Task: find the thickness of a film with (001) faces at which the minimum direct gap of ZnO (rock salt) reaches 2.223 eV, within 0.004 eV. Calculations use PBEsol in VASP 6.6.1. Runs are possible at 4.3, 6.4, 8.5 and 10.7 Å only.

The first run is at 10.7 Å. It gives 2.201 eV.

The first run used a setting at the end of the range. Its result was too low. Only settings on one side remain. The next run uses 6.4 Å. It gives 2.222 eV.

The target was 2.223 eV. This result is within the tolerance, so the search stops.